Which of the crystals of space group R-3m comes closest to the target mean nearest-neighbour distance

Which of 12 crystals of space group R-3m has a mean nearest-neighbour distance of 3.01 Å, within 0.03 Å? To answer this, we calculated the mean nearest-neighbour distance of the candidates one at a time, with CHGNet 0.3.0 in the chgnet package. The table below gives the mean atomic mass of each candidate, which was known before the search began.

| candidate | mean atomic mass (u) |
|---|---|
| Sc3AlN4 | 27 |
| TiTaO4 | 49 |
| Ta4MoC5 | 88 |
| FeS | 44 |
| Sn2SeS | 87 |
| Sn5Se3S2 | 89 |
| FeCo3 | 58 |
| NaTiO2 | 26 |
| AlCu | 45 |
| Sb | 122 |
| ZrTiN2 | 42 |
| Zr4WC5 | 61 |

For crystals of space group R-3m, previous results indicate that the mean nearest-neighbour distance tends to be larger where the mean atomic mass is higher, and the choice of the next candidate followed this trend. For NaTiO2, the first candidate, the mean nearest-neighbour distance turned out to be 2.15 Å. Since the value lay below the target, the next candidate was Ta4MoC5, which has a higher mean atomic mass of 88 u, and its calculation returned 2.21 Å. With the value below the target, we moved to Sb, whose mean atomic mass of 122 u is higher, and found 3.00 Å. The search therefore stopped with this crystal as the one being looked for.